Sought: which of 9 crystals of space group Cmce has a volume per atom of 11.27 Å³, within 0.90 Å³. The volume per atom is calculated with PBEsol in the unnamed code, one candidate at a time. The mean atomic mass of each candidate is already known and is listed below.

```
candidate,mean atomic mass (u)
B,10.8
Br,79.9
Cl,35.5
Co,58.9
Ga,69.7
La2CuO4,57.9
Pb,207.2
Tl,204.4
Ni,58.7
```

Previous results for crystals of space group Cmce indicate that a higher mean atomic mass mostly comes with a larger volume per atom. Candidates were chosen with this in mind. The first candidate is Tl, with a volume per atom of 32.72 Å³. To bring the result down, Co is calculated next, with a lower mean atomic mass of 58.9 u. It gives 11.04 Å³. This crystal matches the target, so the search is stopped. Total: two runs.